Task for SiC (R3m): tune the biaxial strain in the (11-20) plane until the strain normal to the plane hits -0.3 %, within 0.1 %. All runs use PBEsol in the unnamed code. We can run the calculations only at -2, -1, +1 and +2 %.

At +2 % the calculation returns -0.6 %. We know that a crystal that is stretched in a plane usually gets thinner across it. With the value too low, the next setting is +1 %, and it returns -0.3 %. The value is close enough to -0.3 %, so the search closes after two runs.